The aim is a crystal among 8 crystals that contain beryllium whose bulk modulus is 192.38 GPa, within 5.00 GPa. The bulk modulus is obtained with LDA in SIESTA for one candidate after another. For each candidate, the volume per atom is known from earlier calculations:

```
candidate	structure	volume per atom (Å³)
Be5SeS4	I-4m2	14.183
Be2AsI	P3m1	20.438
BeAu	P2_13	12.369
Be2PI	P3m1	19.252
BeAu	R-3m	12.813
MgBe3O4	Pm	7.865
MgBeO2	P3m1	9.219
BeCd2Se3	P3m1	23.309
```

Earlier data on crystals that contain beryllium show that the bulk modulus is mostly lower where the volume per atom is larger. This holds for crystals that contain beryllium and directs the search.

The first candidate is Be5SeS4, with a bulk modulus of 102.91 GPa. The result falls short of the target. MgBe3O4, whose volume per atom is smaller at 7.865 Å³, follows and gives 192.35 GPa. This is the crystal sought. The search took two runs.